# Finding the biaxial strain in the (0001) plane at which YScAl2O6 (P-3m1) has the desired band gap

At what biaxial strain in the (0001) plane does the band gap of YScAl2O6 (P-3m1) reach 3.96 eV, within 0.01 eV? This is determined by calculations with PBEsol in Quantum ESPRESSO. Structural relaxation had been carried out earlier with PBE, not with the method of these calculations. Calculations are possible at -3, -2, -1 and 0 % and at no other settings.

Starting at 0 %, the result is 3.72 eV. Since the first run was made at an extreme setting and returned a value that was too low, the search can continue in one direction only. The next run used -2 % and gave 3.88 eV.

By a linear estimate from the last two runs, the target lies near -3.0 %. The closest available setting, -3 %, gives 3.95 eV. This value meets the tolerance, and no further runs are needed.

The following table gives every run described so far, in order of execution.

| strain (%) | band gap (eV) |
|---|---|
| 0 | 3.72 |
| -2 | 3.88 |
| -3 | 3.95 |